A search over the biaxial strain in the (110) plane for the in-plane stress of NbRh3 (Cu3Au type)

At which biaxial strain in the (110) plane does the in-plane stress of NbRh3 (Cu3Au type) come to −18.5 GPa, within 2.0 GPa? This is determined here with r2SCAN calculations carried out in the unnamed plane-wave code. The calculations are possible at the settings -3, -1.5, +1.5 and +3 % and at no others.

As a starting point, a run at +1.5 % yields 8.0 GPa.

More stretching needs more tensile stress, as is known from physics. With the current value too high, this fixes the side on which the next setting lies, and −1.5 % was therefore run. Its result was −9.0 GPa.

A linear estimate from the last two points puts the target at roughly −3.2 %. The next run is therefore made at −3 %, the nearest available setting, and gives −18.8 GPa.

This is close enough to the target to end the search, which took three runs in total.